**Finding the biaxial strain in the (0001) plane that gives Ga4SeS3 (P3m1) a chosen band gap**

At which biaxial strain in the (0001) plane does Ga4SeS3 (P3m1) reach a band gap of 1.10 eV, within 0.02 eV? We answer this with PBE+D3(BJ) calculations in GPAW 26.7.0. We can run at 0, +0.5, +1 and +1.5 % only.

At 0 %, the first result is 1.34 eV. Since the opening run used a limiting setting and its value was too high, only one side is left to try. Running +1 % next gives 1.11 eV. Since this falls within the tolerance, no further run is needed.